**Selection among crystals that contain titanium by Debye temperature**

Calculations with PBEsol in the unnamed plane-wave code are carried out on 11 crystals that contain titanium, one at a time, to find one with a Debye temperature of 853 K, within 20 K.

For all candidates, the mean atomic mass is available in advance. The values are as follows.

```json
[
  {"candidate": "TiPtRuSi2", "structure": "I-4m2", "mean atomic mass (u)": 80.0},
  {"candidate": "Ti2Mo2CN", "structure": "I-4m2", "mean atomic mass (u)": 52.3},
  {"candidate": "Ti3NbC4", "structure": "Pm-3m", "mean atomic mass (u)": 35.6},
  {"candidate": "TiMoN2", "structure": "P312", "mean atomic mass (u)": 43.0},
  {"candidate": "Hf3TiN4", "structure": "Cmmm", "mean atomic mass (u)": 79.9},
  {"candidate": "TiAlPt2", "structure": "P4/mmm", "mean atomic mass (u)": 116.3},
  {"candidate": "Ti2Pt2SiGe", "structure": "R3m", "mean atomic mass (u)": 97.8},
  {"candidate": "BaSrTi2O6", "structure": "Fm-3m", "mean atomic mass (u)": 41.7},
  {"candidate": "ZrTiSi", "structure": "P-62m", "mean atomic mass (u)": 55.7},
  {"candidate": "TiMoC2", "structure": "P4/mmm", "mean atomic mass (u)": 42.0},
  {"candidate": "Ti2TaW", "structure": "F-43m", "mean atomic mass (u)": 115.1}
]
```

Previous calculations on crystals that contain titanium show a tendency for the Debye temperature to be lower when the mean atomic mass is higher. This tendency informs the choice of the next candidate. Starting with TiAlPt2, the result obtained is 337 K. As the result is too low, a candidate with a lower mean atomic mass is taken next. For TiMoC2 (42.0 u), the calculation gives 862 K. The value agrees with the target of 853 K within the tolerance, so this crystal is the one being looked for.